The task is to find, among 10 crystals that contain aluminium, a crystal with a band gap of 8.292 eV, to within 0.200 eV. Each candidate is calculated separately with AK13 in VASP 6.6.1. These calculations start from structures relaxed with PBEsol. The mean atomic mass needs no new calculation. Its values for all candidates are:

<table>
<tr><th>candidate</th><th>structure</th><th>mean atomic mass (u)</th></tr>
<tr><td>AlInS2</td><td>C2/c</td><td>51.48</td></tr>
<tr><td>AlInSe2</td><td>C2/c</td><td>74.94</td></tr>
<tr><td>LiAlO2</td><td>R-3m</td><td>16.48</td></tr>
<tr><td>Li3Al2GaO6</td><td>C2/m</td><td>20.04</td></tr>
<tr><td>YAl2InN4</td><td>P3m1</td><td>39.21</td></tr>
<tr><td>Al2InBN4</td><td>P3m1</td><td>29.45</td></tr>
<tr><td>ScAl2InN4</td><td>P3m1</td><td>33.72</td></tr>
<tr><td>Al2GaInN4</td><td>P3m1</td><td>36.82</td></tr>
<tr><td>AlInTe2</td><td>I4/mcm</td><td>99.25</td></tr>
<tr><td>Li3AlGa2O6</td><td>C2/m</td><td>23.60</td></tr>
</table>

The search is guided by earlier results for crystals that contain aluminium: where the mean atomic mass is higher, the band gap is mostly smaller.

The first candidate is AlInSe2. Its band gap comes out as 0.611 eV. The result falls short of the target. We pick a crystal with a lower mean atomic mass, LiAlO2 at 16.48 u, and obtain 8.213 eV. The result matches the target of 8.292 eV, so this is the crystal sought. The search ends after two runs.